I looked for a crystal among 9 crystals that contain tellurium with a volume per atom of 28.6 Å³ within 0.2 Å³, calculating one candidate at a time with PBEsol in VASP. For every candidate, the mean atomic mass is known in advance:

```
candidate      structure  mean atomic mass (u)
Sr2TiMnTe6         P-3m1                   104
CrCdTe2              R3m                   105
GeSnTe2              R3m                   112
AuTe2I              Pmma                   145
MgZnCd2TeSe3          P1                    85
TiTe2              Fd-3m                   101
InAgTeSe      I2_12_12_1                   107
ScTlTe2           I4/mcm                   126
TiTeSe              P3m1                    85
```

Among crystals that contain tellurium, a higher mean atomic mass has mostly gone with a larger volume per atom in earlier results. That guided the choice here. The first candidate is CrCdTe2, with a volume per atom of 31.4 Å³. The result is above the target, so I took MgZnCd2TeSe3, with a lower mean atomic mass of 85 u. It gives 27.6 Å³. Below the target. TiTe2 has a higher mean atomic mass, 101 u, and gives 26.2 Å³. Contrary to expectation from mean atomic mass, the result for TiTe2 lies further from the target. The search continues with another candidate. Since the value is too low, the next choice is Sr2TiMnTe6, whose mean atomic mass is higher at 104 u. The result is 28.7 Å³. That meets the target of 28.6 Å³, and the search stops after four runs.